Which of these 11 crystals of 5 elements comes to an effective electron mass of 0.219 mₑ within 0.020 mₑ? Candidates are taken one at a time, with mBJ calculations in VASP 6.6.1. The geometries used here come from an earlier relaxation with r2SCAN. Earlier calculations give the following values of band gap for the candidates.

```
candidate              band gap (eV)
AlInCdTe2S2 (C2)                2.04
LuYSiGeO7 (P1)                  6.74
BaSrZrTiO6 (Pmmm)               3.23
Cd2Hg2TeSeS2 (Amm2)             0.60
Zn2Cd2TeSeS2 (Pm)               1.46
Y6Sc4GaInN12 (C2/m)             1.43
ZnCd3Si2Ge2O12 (P1)             3.79
Mg2GaAgSe2S2 (Pmn2_1)           2.97
SnH5CI3N2 (Amm2)                1.18
ZrSiGeSnO8 (Pmmm)               2.71
LuYTaNbO8 (P2)                  4.33
```

The choice is steered by earlier results for crystals of 5 elements, in which band gap and effective electron mass mostly rise together, a larger band gap going with a larger effective electron mass.

1. The first candidate is BaSrZrTiO6, and its effective electron mass comes out as 0.821 mₑ.
2. As the result is above the target, the next candidate should have a smaller band gap. AlInCdTe2S2, at 2.04 eV, comes out at 0.265 mₑ.
3. On a straight line through the last two results, the target would lie at a band gap of roughly 1.94 eV. Among the remaining candidates Zn2Cd2TeSeS2 comes closest, with 1.46 eV. It gives 0.223 mₑ.

That is the one. Three runs in all.